For ZrHf3O8 (Amm2), I want the strain along [001] under uniaxial stress that puts the band gap at 7.712 eV, within 0.003 eV. The runs use GLLB-SC in GPAW 26.7.0. The geometries used here had been relaxed with r2SCAN in advance. Runs were possible only at -1, 0, +1 and +2 %, so the answer is limited to these settings.

At 0 %, the first result is 7.703 eV. The result lies below the target, but the direction is not yet clear from one run, so I try -1 %. That gives 7.608 eV. Since the last step led away from the target, I switch to +1 % on the other side and obtain 7.707 eV. That moved in the right direction but fell short, so the next run is at +2 %, further on, with 7.714 eV. This result is within the tolerance, which ends the search after four runs.